# Search for a target density among crystals of space group Pm that contain nitrogen

The question is which of 12 crystals of space group Pm that contain nitrogen has a density of 5.1 g/cm³, within 0.3 g/cm³. The density is calculated for one candidate at a time with MACE-MPA-0 in MACE 0.3.16. Values of mean atomic mass, already available for each candidate, are as follows.

```
candidate   mean atomic mass (u)
Sc2AlGa3N6                  34.2
Zr2NbCN2                    52.6
Si5SnN8                     26.5
Zr4HfAlN6                   54.5
Ti2WMoC2N2                  53.4
Ta2Nb4C3N3                  67.6
ScAlB2N4                    18.7
ScAl2BN4                    20.7
MgGa2SnN4                   42.3
ZrHf3C2N2                   84.8
Y2GaInN4                    52.3
TiMoCN                      42.5
```

For crystals of space group Pm that contain nitrogen, the density is mostly higher where the mean atomic mass is higher, according to earlier results. This relation informs the selection.

The first crystal taken up is Zr2NbCN2, and its density is found to be 6.8 g/cm³. Because the result lies above the target, the choice falls on a crystal with a lower mean atomic mass, namely MgGa2SnN4 (42.3 u). The calculated value is 5.4 g/cm³. The crystal thus meets the target of 5.1 g/cm³, and the search concludes.